## The ionisation energy of films that contain silver: locating a match

We look for a crystal with an ionisation energy of 7.73 eV within 0.10 eV among 15 films that contain silver. Each candidate gets its own HSE06@PBE calculation in GPAW. The structures come from a prior relaxation with PBE. From earlier calculations we already know the band gap of every candidate. The table collects these values.

| candidate | crystal structure | film | band gap (eV) |
|---|---|---|---|
| Ag2SO4(001) | Fddd | 15.3 Å | 2.923 |
| AgPS3(110) | C2/m | 5.7 Å | 2.750 |
| BaAg2S2(11-20) | P-3m1 | 6.6 Å | 2.139 |
| Na3Ag2F5(010) | Immm | 4.9 Å | 3.572 |
| K3Ag2F5(001) | – | 14 Å, Ag at the surface | 3.605 |
| InAgS2(110) | I-42d | 4.2 Å | 2.985 |
| Ag2CO3(001) | P2_1/m | 5.0 Å | 2.904 |
| LiAg3Cl4(100) | C2/m | 12.8 Å | 3.081 |
| Ag2BrCl(11-20) | R-3m | 6.1 Å | 2.147 |
| Li2AgSb(100) | Cmcm | 12.1 Å | 0.732 |
| AlAgTeSe(010) | Cc | 13.2 Å | 2.293 |
| BaAg2SnSe4(001) | I222 | 12.9 Å | 1.411 |
| Ag2O3(010) | Fdd2 | 13.0 Å | 1.195 |
| Li3AgBrCl3(100) | I4mm | 10.3 Å | 4.180 |
| Na2Ag4Te3(110) | – | 8 Å, Ag at the surface | 0.953 |

Among films that contain silver, a larger band gap mostly goes with a higher ionisation energy, according to earlier results. This guides our choice of candidates.

First we compute Ag2SO4(001) and find an ionisation energy of 7.43 eV.

We need a larger band gap and take LiAg3Cl4(100), with 3.081 eV. It returns 7.16 eV.

Contrary to the rule, LiAg3Cl4(100) lands further from the target, so other factors besides the band gap matter. We continue. Since the value is too low, we choose K3Ag2F5(001), with a larger band gap of 3.605 eV, and obtain 7.74 eV.

This meets the target 7.73 eV, so this crystal is the one we look for. The search ends after three runs.